Aim: to find which of 9 films with (100) faces has a minimum direct gap of 4.5 eV, within 0.1 eV. The minimum direct gap is calculated with PBE in VASP, one candidate at a time. The candidates and their mean nearest-neighbour distance, as obtained in earlier calculations, are set out below.

| candidate | crystal structure | film | mean nearest-neighbour distance (Å) |
|---|---|---|---|
| InAuAsCl(100) | Pmn2_1 | 8.1 Å | 2.5242 |
| Si3Pb2C5(100) | C2 | 7.5 Å | 1.8845 |
| SiO2(100) | I4_1/amd | 7.1 Å | 1.7079 |
| HfSnO4(100) | C2/m | 10.5 Å | 2.0622 |
| TiGeO4(100) | Cmmm | 13.0 Å | 1.8651 |
| Al6Sb2AsP3(100) | C2 | 18.4 Å | 2.4427 |
| GaIn4As3P2(100) | Imm2 | 6.4 Å | 2.5731 |
| NaLiC2(100) | Imm2 | 6.1 Å | 1.8138 |
| Sr2ZrHfO6(100) | I4/m | 5.8 Å | 2.0984 |

The choice is guided by earlier results for films with (100) faces: in most of them, a larger mean nearest-neighbour distance is accompanied by a smaller minimum direct gap.

Sr2ZrHfO6(100) is calculated first, giving a minimum direct gap of 3.7 eV.

This is too low, so a crystal with a smaller mean nearest-neighbour distance is taken next: Si3Pb2C5(100), with 1.8845 Å. It gives 0.5 eV.

The outcome for Si3Pb2C5(100) runs counter to the expected tendency. Clearly more than the mean nearest-neighbour distance matters here. The search is continued. Since the value lies below the target, SiO2(100) is chosen for its smaller mean nearest-neighbour distance of 1.7079 Å. Its result is 4.5 eV.

This crystal is therefore the one sought, and no further candidates are examined.